### Finding the pressure that gives CuSn (NiAs type) a target density

Aim: find the pressure at which CuSn (NiAs type) has a density of 8.74 g/cm³, within 0.03 g/cm³, using PBEsol in GPAW. Runs are possible only at 0, 3, 6 and 9 GPa.

At 0 GPa, the first run gives 8.27 g/cm³. Pressure raises the density. With the current value too low, the next setting is 6 GPa, which yields 8.75 g/cm³. The target, 8.74 g/cm³, is reached within tolerance, so the search ends here after two runs.